This report follows a search among 12 crystals that contain bromine. The target is a formation energy of -1.721 eV/atom within 0.080 eV/atom, and we calculate each candidate with PBEsol in VASP. The candidates and their mean nearest-neighbour distances, known from earlier calculations, appear in the table.

```
candidate     structure  mean nearest-neighbour distance (Å)
Cs2TeBr5Cl         I4mm                                 2.92
CsRbSnI2Br4       I-4m2                                 2.96
CsSrBr3            Pnma                                 3.12
Fe2AsBr           P-6m2                                 2.40
Sr10As5Br4Cl       R-3m                                 3.10
Mg2PBr            P-6m2                                 2.65
Ag2SnBr6          Fm-3m                                 2.80
Rb3I2Br          P4/mmm                                 3.68
Cs2GeSnBr6         P4/m                                 2.98
Ni2BrN            P-4m2                                 1.99
K3BrCl2          I4/mmm                                 3.13
RbTlBr4          P2_1/c                                 2.83
```

Among crystals that contain bromine, a larger mean nearest-neighbour distance mostly goes with a lower formation energy, according to earlier results. The search uses this to pick candidates. Our first calculation, for Ag2SnBr6, yields a formation energy of -0.312 eV/atom. To bring the value down, we take K3BrCl2, a crystal with a larger mean nearest-neighbour distance of 3.13 Å. The result is -1.933 eV/atom. The linear estimate through the last two points is a mean nearest-neighbour distance of 3.09 Å. The nearest candidate still open is Sr10As5Br4Cl, with 3.10 Å. The result is -1.653 eV/atom. With this result the crystal matches -1.721 eV/atom, and the search stops after three runs.